## Looking through crystals of three elements for the effective hole mass we are after

Among 14 crystals of three elements, which one has an effective hole mass close to 0.7 mₑ? We accept anything within 0.1 mₑ. Each run is an r2SCAN calculation in the unnamed code. We start from what earlier calculations give us. That is the band gap of every candidate, listed below.

| candidate | structure | band gap (eV) |
|---|---|---|
| Al4GaN5 | I-4 | 4.0 |
| CsCN | Amm2 | 4.7 |
| MgHfSe3 | R-3 | 1.6 |
| Ga3B2P5 | R3m | 0.8 |
| Mg3Cd3As4 | P-43m | 0.4 |
| Si4GeSn | P3m1 | 0.3 |
| CsFeS2 | Immm | 1.4 |
| Ga2BP3 | Cmc2_1 | 1.4 |
| Sc4InN5 | R-3m | 0.8 |
| GaAuS2 | I-42d | 0.4 |
| YScO3 | Pmn2_1 | 2.7 |
| AlGa7N8 | Cm | 2.6 |
| InCu7O4 | C2/m | 0.5 |
| InTlS2 | I4/mcm | 1.2 |

Here is a rule of thumb for crystals of three elements. When the band gap is larger, the effective hole mass is mostly larger, too. Earlier results support this, and we use it to choose.

We start with CsFeS2. The result is 1.3 mₑ.

That is too high. So we want a crystal whose band gap is smaller. We take Mg3Cd3As4, with a band gap of 0.4 eV. It gives 0.2 mₑ.

Too low. We move to InTlS2, whose band gap is larger at 1.2 eV. That gives 0.6 mₑ.

That is close enough to the target. This crystal is the one, and it took three runs to find.